For Hg3TeSeS (P3m1), which biaxial strain in the (0001) plane gives a mean nearest-neighbour distance of 2.7183 Å? Within 0.0010 Å is close enough. Calculations with revPBE in SIESTA 5.4.2 will tell. Calculations can be run at -0.8, 0, +0.8 and +1.6 %, and at no other setting.

At 0 %, the starting point, the value is 2.7048 Å.

So far the value is too low. Since stretching a crystal usually moves its atoms apart, the search moves to +1.6 %. The result is 2.7186 Å. This is within the tolerance, so the search ends.